Which of 12 crystals of three elements has a transverse speed of sound of 5.76 km/s, to within 0.20 km/s? Candidates are calculated one after another with PET-OMat-S in UPET. The following table lists the candidates together with their mean atomic mass, which is already known.

```
candidate  structure  mean atomic mass (u)
Ti2Al5Ag        Amm2                  42.3
In4NiAu       P4/mmm                 119.2
Be4CdSe5       I-4m2                  54.3
Hf3Nb5N8        Pmm2                  69.5
In4As3P         P3m1                  89.4
Al3GaS6           R3                  34.3
FeNiSn2       P6/mmm                  88.0
YSc6N7          R-3m                  32.6
Al2Ni3Cu3      P-4m2                  52.6
In2HgS4          I-4                  79.8
Al5GaN6         P31m                  24.1
In5As2P3         R3m                  81.7
```

Previous results for crystals of three elements suggest that the transverse speed of sound is mostly lower when the mean atomic mass is higher, and the candidates are chosen accordingly. For the first candidate, Al3GaS6, the calculation yields 3.71 km/s. This lies below the target. With its lower mean atomic mass of 24.1 u, Al5GaN6 is calculated next and gives 5.74 km/s. With this result inside the tolerance, the crystal sought has been found after two runs.